## Search over thickness of a film with (10-10) faces for a wanted minimum direct gap of CdSe (wurtzite)

Which thickness of a film with (10-10) faces gives CdSe (wurtzite) a minimum direct gap of 1.6 eV within 0.1 eV? Runs with LDA in GPAW answer this. The available settings are limited to 3.7, 7.4, 11.1 and 14.8 Å.

The first run, at 14.8 Å, gives 0.9 eV. The first run used the extreme setting, and its value was too low, so only settings on one side remain. Next is 7.4 Å, giving 1.2 eV. Right direction, not far enough. Next 3.7 Å: 1.6 eV. That matches 1.6 eV within tolerance, and the search stops here, after three runs.

Below are all runs, in the order they were made.

```
thickness (Å),minimum direct gap (eV)
14.8,0.9
7.4,1.2
3.7,1.6
```